**Tuning the volume per atom of NaInO (P4/mmm) by biaxial strain in the (001) plane**

At which biaxial strain in the (001) plane does the volume per atom of NaInO (P4/mmm) reach 17.235 Å³, within 0.020 Å³? Calculations with PET-OMat-S in UPET 0.3.1 answer this. Calculations can be done at -0.5, 0, +0.5 and +1 % and at no other setting.

The search begins at +1 %, with a result of 17.703 Å³. It is known that stretching a crystal usually gives it more volume. With the current value too high, the search continues at +0.5 %, which yields 17.547 Å³. A linear estimate from the last two runs puts the target at about -0.50 %. The nearest available setting, -0.5 %, gives 17.238 Å³. With this value the target of 17.235 Å³ is met, and no further run is needed.